To identify the biaxial strain in the (10-10) plane giving a volume per atom of 10.900 Å³ (tolerance 0.030 Å³) for Si3Ge3N8 (R3), we performed MACE-MPA-0 calculations in MACE at several settings. Runs are available at -1.2, 0, +1.2 and +2.4 % and at no other settings.

The first run, at 0 %, gives 10.726 Å³. The current value is too low. As stretching a crystal usually gives it more volume, the appropriate next setting is +2.4 %, and this yields 11.071 Å³. From the last two runs, a linear estimate puts the target at approximately +1.2 %. At +1.2 %, the closest available setting, the value is 10.897 Å³. As this falls within the tolerance, the search stops, having taken three runs in total.